Here the candidates are 10 crystals of space group Pmmm that contain germanium, and the target is a maximum zone-centre phonon frequency without LO shift of 332 cm⁻¹ within 9 cm⁻¹. We compute it with PET-OMAD-S in UPET for one crystal at a time.

Before starting, it helps to collect what earlier calculations tell us about the volume per atom of each candidate:

| candidate | volume per atom (Å³) |
|---|---|
| V2SiGe | 13.28 |
| Ta2NbWGe8 | 15.66 |
| ZrTaSiGe | 17.03 |
| Ge8Te7S | 24.89 |
| ZrNbSiGe | 17.02 |
| Si3GeO8 | 8.25 |
| CsGeI2Br | 37.26 |
| Hf2SiGeTe8 | 30.20 |
| Zr2SiGe | 18.06 |
| Zr2SiGeTe8 | 30.39 |

What we know from crystals of space group Pmmm that contain germanium is that a larger volume per atom tends to come with a lower maximum zone-centre phonon frequency without LO shift. The choice of candidates follows from this.

Starting with Si3GeO8, we find a maximum zone-centre phonon frequency without LO shift of 902 cm⁻¹.

The value exceeds the target. Next is Zr2SiGeTe8, with a larger volume per atom, namely 30.39 Å³. The calculation gives 233 cm⁻¹.

Fitting a straight line to the last two results points to a volume per atom of about 27.11 Å³. The nearest candidate left is Ge8Te7S with 24.89 Å³, and we find 172 cm⁻¹.

This is a step in the wrong direction: Ge8Te7S moved away from the target even though the volume per atom suggested otherwise. We carry on. With the value too low, the next choice is Zr2SiGe, which has a smaller volume per atom of 18.06 Å³ and gives 326 cm⁻¹.

We have found the crystal we were looking for, after four runs.